Control of the minimum direct gap of AlGaIn2O6 (R3) through the pressure

At which pressure does the minimum direct gap of AlGaIn2O6 (R3) come to 2.232 eV, within 0.020 eV? We answered this with WC calculations in ABINIT. Before these calculations, the structures were relaxed with PBEsol. Only 0, 3, 6, 9 and 12 GPa are available as settings for the runs.

We started at 12 GPa. This gives 2.451 eV. Since the first run used an extreme setting and came out too high, the search could only continue in one direction. 9 GPa was next and gave 2.381 eV. A straight line through the last two runs reaches the target at about 2.6 GPa. The nearest available setting is 3 GPa, which gives 2.220 eV. This meets the target within the tolerance. The search required three runs.